### Finding the biaxial strain in the (111) plane that gives SrTe (rock salt) the wanted band gap

What we want is the biaxial strain in the (111) plane at which SrTe (rock salt) has a band gap of 1.612 eV, give or take 0.010 eV. To find it, we run PBE calculations in GPAW 26.7.0. These calculations start from structures relaxed earlier with another method, namely PBEsol. Before guessing, remember that the setting can only be -3.6, -2.4, -1.2 and 0 %, because those are the runs we are able to do.

First we try 0 %, which gives 1.691 eV. Look at where we started: an end of the range, and the value was already too high. Only one direction is left, so we go to -1.2 %, which gives 1.613 eV. That is within the tolerance, so we stop.